I sought, among 9 crystals of space group R-3, a crystal with a band gap of 2.7 eV within 0.1 eV. The band gap was computed with PW91 in GPAW, one candidate at a time. The following table summarises the mean nearest-neighbour distance of each candidate, taken from calculations carried out earlier.

| candidate | mean nearest-neighbour distance (Å) |
|---|---|
| Y2AlGaO6 | 1.9830 |
| GaInO3 | 2.0245 |
| InTlF6 | 2.1104 |
| CaPdF6 | 1.9808 |
| LiNbO3 | 1.9376 |
| NaTaO3 | 2.0234 |
| KTaO3 | 2.0917 |
| CaPdBr6 | 2.5753 |
| CaPdCl6 | 2.4089 |

Earlier results for crystals of space group R-3 show that those with a larger mean nearest-neighbour distance mostly have a smaller band gap. I use this to guide the choice of the next candidate.

1. A first calculation, for CaPdBr6, gives 0.7 eV.
2. This is too low, so I turned to a crystal with a smaller mean nearest-neighbour distance: CaPdCl6, whose mean nearest-neighbour distance is 2.4089 Å. It gives 1.1 eV.
3. Too low. The next choice is therefore InTlF6, with a smaller mean nearest-neighbour distance of 2.1104 Å. Its result is 2.8 eV.

I stop here, since this crystal meets the target of 2.7 eV.